In this example we search among 12 crystals of space group I-42d. The goal is a minimum direct gap of 2.98 eV, within 0.20 eV. We run r2SCAN+D3(BJ)-ATM calculations in the unnamed plane-wave code, one candidate after another.

Earlier calculations give the mean nearest-neighbour distance of each candidate. The table below lists these values.

\begin{tabular}{lr}
\hline
candidate & mean nearest-neighbour distance (Å) \\
\hline
GaCuTe2 & 2.5773 \\
CO2 & 1.3897 \\
GeO2 & 1.7440 \\
SnO2 & 1.9434 \\
CuBSe2 & 2.1549 \\
AlCuTe2 & 2.5843 \\
CdGeAs2 & 2.4861 \\
MgCdSe2 & 2.5822 \\
MgSiAs2 & 2.4147 \\
MgGeN2 & 1.9186 \\
MgCdS2 & 2.4627 \\
AlCuSe2 & 2.3993 \\
\hline
\end{tabular}

Earlier work on crystals of space group I-42d gives us a hint. If the mean nearest-neighbour distance is larger, the minimum direct gap is mostly smaller. We follow this hint when choosing.

We start with MgCdSe2. The calculation gives 2.17 eV. The result is below what we want. We turn to MgCdS2, which has a smaller mean nearest-neighbour distance of 2.4627 Å. Its calculation gives 2.75 eV. By a straight line through the last two points, the target lies near 2.4153 Å in mean nearest-neighbour distance. MgSiAs2 (2.4147 Å) is nearest and gives 1.49 eV. With MgSiAs2, we got further from the target. The rule of thumb did not work here. Other things besides the mean nearest-neighbour distance matter. The search goes on. To bring the value up, the search moved to a smaller mean nearest-neighbour distance: CuBSe2, with 2.1549 Å, gave 1.69 eV. This result is too low. So we pick a crystal with a smaller mean nearest-neighbour distance. We choose SnO2, whose mean nearest-neighbour distance is 1.9434 Å. It gives 2.91 eV. So this crystal matches the target of 2.98 eV. We can stop the search now.